Calculations with MS2 in GPAW are used to find the pressure at which MgZnSeS (P3m1) has a density of 3.78 g/cm³, to within 0.02 g/cm³. No settings other than 0, 1.5, 3 and 6 GPa were considered in the runs.

At 0 GPa, the first run yields 3.66 g/cm³. The result is too low, and pressure raises the density. The next setting is therefore 3 GPa, for which 3.83 g/cm³ is obtained. A straight line through the last two runs reaches the target at about 2.1 GPa. The nearest available setting, 1.5 GPa, gives 3.75 g/cm³. The results for the neighbouring settings 1.5 GPa and 3 GPa bracket the target of 3.78 g/cm³, and no setting in between is available. Neither is within the tolerance. 1.5 GPa is closest, with 3.75 g/cm³. By linear interpolation the target corresponds to about 2.1 GPa.